Screening crystals that contain tungsten by density

The question was which of 13 crystals that contain tungsten has a density of 7.133 g/cm³, within 0.090 g/cm³. I calculated the density one candidate at a time with CHGNet 0.3.0+D3(BJ) in the chgnet package. For guidance I had the mean atomic mass of all candidates already, as in this table.

| candidate | mean atomic mass (u) |
|---|---|
| W4Se5S3 (Cm) | 102.20 |
| Ba2CaWS6 (I4/m) | 69.09 |
| WMoS4 (Pmmn) | 68.01 |
| WS2 (P6_3/mmc) | 82.65 |
| W3MoSe5S3 (P3m1) | 94.88 |
| WO3 (Cmcm) | 57.96 |
| WMoSe2S2 (P-6m2) | 83.64 |
| WMoSe4 (P-6m2) | 99.28 |
| AlCuW2O8 (P2) | 48.85 |
| W3MoS8 (P-6m2) | 75.33 |
| WMoSe2S2 (P3m1) | 83.64 |
| WMoSe4 (C2/m) | 99.28 |
| W2Mo2Se7S (Cm) | 95.37 |

Earlier results for crystals that contain tungsten show that those with a higher mean atomic mass mostly have a higher density as well, so I used that to guide the choice. I started with WMoS4, which gave 6.413 g/cm³. Since the result was too low, I moved to a crystal with a higher mean atomic mass, W3MoS8 (75.33 u), and got 7.070 g/cm³. Since this is within the tolerance, this crystal is the answer, found after two runs.